Searching crystals of space group C222 for a wanted formation energy

Take 12 crystals of space group C222. We look for a formation energy of -0.46 eV/atom, with a tolerance of 0.10 eV/atom. We calculate one crystal after another with MACE-MPA-0 in MACE. From earlier calculations, we already know the mean nearest-neighbour distance of each candidate. Here they are.

```
candidate     mean nearest-neighbour distance (Å)
Al8Cu2AgPt                                  2.597
Ti2VSi4Ge2                                  2.546
ZrHf2TiO8                                   2.024
Cr2MoGe6                                    2.622
TiSn3O8                                     2.018
MgAuPb8                                     3.003
Al2B4PN5                                    1.721
ZrHf2O6                                     1.956
AuHgPb8                                     3.012
Al4Ga2SbAs4P                                2.456
SiSn                                        2.689
AgAuBi8                                     3.021
```

Earlier results give us a hint for crystals of space group C222. Those with a larger mean nearest-neighbour distance mostly have a higher formation energy as well. We let this guide the choice.

The first candidate is Al8Cu2AgPt. Its formation energy comes out at -0.25 eV/atom.

That is too high. So we want a crystal whose mean nearest-neighbour distance is smaller. We take Al4Ga2SbAs4P, with a mean nearest-neighbour distance of 2.456 Å. It gives -0.40 eV/atom.

This meets -0.46 eV/atom within the tolerance. So the search has found its crystal.